To find out which share of Cs replaced by K gives CsRbBr2 (P4/mmm) a mean nearest-neighbour distance of 3.553 Å, within 0.001 Å, we carry out a series of PBE calculations in the unnamed code. Calculations are available only at the following settings: 0, 33.3, 66.7 and 100 %.

The search opens with a run at 100 %, which gives 3.550 Å. The opening run was placed at the edge of the range of settings. Its result fell short of the target, which leaves only the settings on one side to explore. Moving to 33.3 % gives 3.627 Å. The target lies between the results at 33.3 % and 100 %, so we try 66.7 %, which lies between them. It gives 3.552 Å. The result lies within the tolerance of the target value, so no further runs are needed.